Target density within crystals of three elements

Target: a density of 5.11 g/cm³, within 0.30 g/cm³, among 13 crystals of three elements. Candidates are run one by one with PBE in VASP 6.6.1. The table gives the known mean atomic mass for every candidate.

| candidate | structure | mean atomic mass (u) |
|---|---|---|
| Y12SiO20 | I23 | 42.88 |
| Ag2PSe | R-3m | 81.42 |
| Sr5Ge3H | I4/mcm | 73.00 |
| AlAsO3 | R3m | 29.98 |
| NiAu3Sn4 | P2/m | 140.56 |
| KNa3F4 | Pm-3m | 23.01 |
| BeHgS2 | P4/mmm | 68.43 |
| CdPb2Se3 | P-3m1 | 127.29 |
| Al4NiPt3 | R3 | 93.98 |
| BaAu4S6 | R-3m | 101.60 |
| VCrS4 | Cmmm | 38.53 |
| ZnCoO2 | P3m1 | 39.08 |
| LaPtBi | half-Heusler | 180.99 |

Earlier results for crystals of three elements show that those with a higher mean atomic mass mostly have a higher density. This guides the choice here.

The first candidate is BeHgS2. Its density comes out at 6.33 g/cm³.

Too high. Next comes ZnCoO2, with a lower mean atomic mass of 39.08 u, giving 5.33 g/cm³.

The match to 5.11 g/cm³ identifies this crystal as the one sought. Two runs were made in all.